## Matching a target minimum direct gap among crystals that contain barium

The question is which of the 13 crystals that contain barium reaches a minimum direct gap of 2.1 eV within 0.1 eV. Each candidate gets its own calculation with MS2 in GPAW. All calculations start from structures relaxed with PBE.

The candidates and their known mean atomic mass are as follows:

| candidate | structure | mean atomic mass (u) |
|---|---|---|
| Ba2HfTiO6 | P4/mmm | 59.70 |
| Ba2TiSnO6 | Fm-3m | 53.72 |
| BaSrSO | P4/mmm | 68.25 |
| BaTiO3 | Amm2 | 46.64 |
| BaZrO3 | cubic perovskite | 55.31 |
| Ba2TiSnO6 | Amm2 | 53.72 |
| BaCaTi2O6 | Imm2 | 36.91 |
| Ba2TiPbO6 | P4/mmm | 62.57 |
| BaCd2P2 | P-3m1 | 84.82 |
| BaCd2As2 | P-3m1 | 102.40 |
| Ba2TiPbO6 | Amm2 | 62.57 |
| BaCu2PI | I4mm | 84.46 |
| BaSrTeO | P4/mmm | 92.14 |

Earlier results on crystals that contain barium give a trend. Where the mean atomic mass is higher, the minimum direct gap is mostly smaller. The choice of candidate follows it.

The first candidate is Ba2TiSnO6 (Amm2). Its minimum direct gap comes out at 2.8 eV. The result is above the target, so a crystal with a higher mean atomic mass comes next. This is BaSrSO, with 68.25 u. Its result is 2.1 eV. Its value meets the target of 2.1 eV. This is the crystal that was looked for.